Screening crystals of space group Pmm2 that contain phosphorus for a target bulk modulus

Among 9 crystals of space group Pmm2 that contain phosphorus, the aim is a bulk modulus of 211.86 GPa within 6.00 GPa. Candidates are calculated one after another with MACE-MPA-0 in MACE 0.3.16. Earlier calculations give the following values of formation energy for the candidates.

| candidate | formation energy (eV/atom) |
|---|---|
| Mo2AsP | -0.4355 |
| Ta2WMoP4 | -0.6758 |
| GaIn3P4 | -0.2669 |
| Ga4SbAs2P | -0.3035 |
| AlGaSbP | -0.2889 |
| Zn3AsP | -0.1119 |
| Mg2CdAsP | -0.3628 |
| In4SbAs2P | -0.1984 |
| Al4SbAs2P | -0.4100 |

Earlier results for crystals of space group Pmm2 that contain phosphorus show that those with a higher formation energy mostly have a lower bulk modulus. This guides the choice of candidates.

First comes GaIn3P4, whose bulk modulus comes out as 70.27 GPa. With the value below the target, Ta2WMoP4 is tried next for its lower formation energy of -0.6758 eV/atom. The result is 219.29 GPa. This is too high, so a crystal with a higher formation energy comes next: Mo2AsP, whose formation energy is -0.4355 eV/atom. It gives 212.55 GPa. This is the crystal that was looked for, and the search ends here.